## Tuning the biaxial strain in the (0001) plane to reach a chosen volume per atom in Ge4PbTe2Se3 (R3m)

Which biaxial strain in the (0001) plane brings the volume per atom of Ge4PbTe2Se3 (R3m) to 26.37 Å³? We accept anything within 0.03 Å³. To find out, we run r2SCAN in VASP. There are runs at -1.2, 0, +1.2 and +2.4 %. Those are the only settings we can use.

First try: +1.2 %. That gives 26.78 Å³. Right now we are too high. From physics, stretching a crystal usually gives it more volume. So the next run should use 0 %. That run gives 26.53 Å³. The last two runs define a straight line. That line reaches the target around -0.8 %. So we go to -1.2 %, which gives 26.36 Å³. This is close enough to 26.37 Å³. We are done, after three runs.